Objective: find the thickness of a film with (0001) faces at which the band gap of Sc2O3 (P-3m1) reaches 3.571 eV, within 0.020 eV. Method: PBEsol calculations in VASP 6.6.1. The accessible settings are limited to 5.5, 11.1, 16.6 and 22.2 Å.

A first calculation at 11.1 Å returns 3.840 eV. The value is too high, and the direction of change is not yet known. A second run at 16.6 Å gives 3.667 eV.

Continuing in the same direction, the run at 22.2 Å gives 3.568 eV. The target of 3.571 eV is met within tolerance, and the search stops here.